Target lattice parameter b of AlB3PN3 (Pmm2): scan over pressure

The question was at which pressure the lattice parameter b of AlB3PN3 (Pmm2) would come to 5.9784 Å, with a tolerance of 0.0300 Å. Calculations with PBE+D3(BJ) in VASP were used to answer it. Only the settings 0, 1.5, 3 and 4.5 GPa were accessible to the calculations.

We started at 3 GPa, which gave 6.1290 Å. The value at that point was too high. Since pressure usually shortens the lattice parameters, the next run used 4.5 GPa, which gave 5.9904 Å. The value fell within the tolerance around the target of 5.9784 Å, which ended the search.